**Screening crystals that contain yttrium by band gap**

Here we search among 14 crystals that contain yttrium for one with a band gap of 1.044 eV, within 0.060 eV. Each candidate is calculated in turn with PBE in FLEUR.

The mean atomic mass of each candidate is already known and is listed below.

```json
[
  {"candidate": "Y3GaN4", "structure": "P-43m", "mean atomic mass (u)": 49.06},
  {"candidate": "YScAlGaN4", "structure": "P2/m", "mean atomic mass (u)": 35.82},
  {"candidate": "Y2MgSe4", "structure": "P-6m2", "mean atomic mass (u)": 74.00},
  {"candidate": "RbYAg8", "structure": "C2/m", "mean atomic mass (u)": 103.73},
  {"candidate": "Y2ScInN4", "structure": "I-4m2", "mean atomic mass (u)": 49.20},
  {"candidate": "Y4MgScOs2", "structure": "R-3m", "mean atomic mass (u)": 100.67},
  {"candidate": "YScGe", "structure": "I4/mmm", "mean atomic mass (u)": 68.83},
  {"candidate": "YAlGaN3", "structure": "P3m1", "mean atomic mass (u)": 37.94},
  {"candidate": "YAlBi2O6", "structure": "P4/mmm", "mean atomic mass (u)": 62.98},
  {"candidate": "KYAg8", "structure": "C2/m", "mean atomic mass (u)": 99.10},
  {"candidate": "Y3Sc2Al2N7", "structure": "R3m", "mean atomic mass (u)": 36.33},
  {"candidate": "YAl3N4", "structure": "Cmmm", "mean atomic mass (u)": 28.23},
  {"candidate": "SrY2Si2", "structure": "P4mm", "mean atomic mass (u)": 64.32},
  {"candidate": "YSc2In2N5", "structure": "Immm", "mean atomic mass (u)": 47.85}
]
```

Earlier results for crystals that contain yttrium show that those with a higher mean atomic mass mostly have a smaller band gap, and we use this to guide the choice. Our first choice is KYAg8. Its band gap is 0.000 eV. The value is too low. YAlBi2O6 has a lower mean atomic mass, namely 62.98 u, so it comes next, giving 0.000 eV. That is too low, so next comes a crystal with a lower mean atomic mass: YAl3N4, whose mean atomic mass is 28.23 u. It gives 1.751 eV. A straight line through the last two results puts the target at a mean atomic mass of about 42.26 u. Of the candidates left, YAlGaN3 comes nearest (37.94 u), and it gives 1.059 eV. This crystal meets the target of 1.044 eV within the tolerance, which ends the search after four runs.